The question was at which pressure the minimum optical phonon frequency of BaAlGeH (P3m1) reaches 113.19 cm⁻¹, to within 1.00 cm⁻¹. I've tried to answer it with PBEsol calculations in Quantum ESPRESSO 7.5. We can run at 0, 2, 4 and 8 GPa, but not at anything in between or beyond those.

A first calculation at 0 GPa came out at 108.85 cm⁻¹. The first run used a setting at one end of the range, and its result was too low. That leaves only the settings on one side, so I tried 4 GPa next, which gave 121.31 cm⁻¹.

Drawing a straight line through the last two results gives about 1.4 GPa for the target. The closest setting I could use was 2 GPa, and there the result was 115.82 cm⁻¹. None of the available settings gets within the tolerance. The target of 113.19 cm⁻¹ sits between the results for 0 GPa and 2 GPa, adjacent settings, and the better of them is 2 GPa with 115.82 cm⁻¹. A linear interpolation suggests the target would be reached at about 1.2 GPa.